**Matching a required change in volume per atom within a set of sulfur-doped crystals**

Among 13 sulfur-doped crystals, one is sought whose change in volume per atom equals 3.536 % within 0.200 %. The candidates are calculated one after the other with PET-OMat-S in UPET 0.3.1. Earlier calculations provide the distance to the site's neighbours for every candidate, as shown below.

```
candidate    crystal structure                     defect  mean distance to neighbours (Å)
Al5In2As4P3                R3m  S-doped, cell of 42 atoms                           2.5659
KCdSb                   P4/nmm  S-doped, cell of 24 atoms                           2.9260
Al2PN                     P3m1  S-doped, cell of 36 atoms                           2.3334
GaInAsP                    R3m  S-doped, cell of 28 atoms                           2.6026
CaTiGeO5                  C2/c  S-doped, cell of 32 atoms                           2.1265
AuO                     P2_1/c  S-doped, cell of 32 atoms                           2.2879
Zn5CdTe6                    Cm  S-doped, cell of 24 atoms                           2.4554
Ag4TeSe5                  I4/m  S-doped, cell of 30 atoms                           2.7679
Hf4C3N                    R-3m  S-doped, cell of 32 atoms                           2.4551
Au2PbP2                   Cmcm  S-doped, cell of 30 atoms                           2.3984
ScAl2InN4                  R3m  S-doped, cell of 32 atoms                           2.3964
ScAlN2                    R-3m  S-doped, cell of 28 atoms                           2.3882
GaInP2                   P-4m2  S-doped, cell of 32 atoms                           2.5829
```

Among sulfur-doped crystals, the change in volume per atom has in earlier results mostly fallen as the distance to the site's neighbours rises, and the search is guided accordingly.

The first candidate is S-doped CaTiGeO5, whose change in volume per atom comes out as 4.195 %.

To lower the result, the search moves to a larger distance to the site's neighbours: S-doped Al2PN, with 2.3334 Å, gives −0.349 %.

To raise the result, the search moves to a smaller distance to the site's neighbours: S-doped AuO, with 2.2879 Å, gives 2.360 %.

The search therefore ends without a match. On the evidence of the results so far and the rule that guided the search, the wanted crystal should have a distance to the site's neighbours between 2.1265 Å and 2.2879 Å, yet none of the untried candidates falls within that interval. The closest value obtained was that of S-doped CaTiGeO5, at 4.195 %.